# Finding the wanted mean nearest-neighbour distance among crystals of space group R3m

The question is which of 10 crystals of space group R3m has a mean nearest-neighbour distance of 2.5918 Å, within 0.0300 Å. I calculate the mean nearest-neighbour distance with SevenNet-l3i5+D3(BJ) in SevenNet, one candidate at a time.

Each candidate's mean atomic mass, already known beforehand, is in the table below.

| candidate | mean atomic mass (u) |
|---|---|
| MgGaInO4 | 39.0 |
| LiYI2F2 | 64.6 |
| BaSr2Nb2O8 | 48.2 |
| As2Te2Se | 96.8 |
| In5As3P2 | 86.1 |
| InBiPCl | 97.6 |
| ZnCdO2 | 52.4 |
| GaInCdO4 | 51.6 |
| MgCd7O8 | 58.7 |
| In5SbP2N2 | 78.6 |

Earlier results for crystals of space group R3m show that those with a higher mean atomic mass mostly have a larger mean nearest-neighbour distance, and I use that to guide the choice.

MgGaInO4 goes first, at 1.9959 Å. The value is too low. Next is In5SbP2N2, with a higher mean atomic mass of 78.6 u, and it gives 2.3501 Å. Too low, so I move to a higher mean atomic mass. As2Te2Se has 96.8 u and comes out at 2.7734 Å. From the last two results, a straight line gives about 89.0 u for the mean atomic mass. I take In5As3P2 (86.1 u), the nearest candidate left, and get 2.5880 Å. That is within the tolerance, so this is the crystal the search was for.